The biaxial strain in the (001) plane at which the density of CdGeS2 (I4/mcm) reaches 3.662 g/cm³, within 0.010 g/cm³, was determined from optB88-vdW calculations performed with CP2K. Runs can be performed only at the settings 0, +1.2, +2.4 and +3.6 %, and no intermediate values are accessible.

The first calculation, performed at +2.4 %, yielded 3.751 g/cm³. The value obtained so far was too high. Since stretching a crystal usually lowers its density, the search moved to +3.6 %, which gave 3.668 g/cm³. With this value, the target is reproduced within the tolerance, and the search was terminated.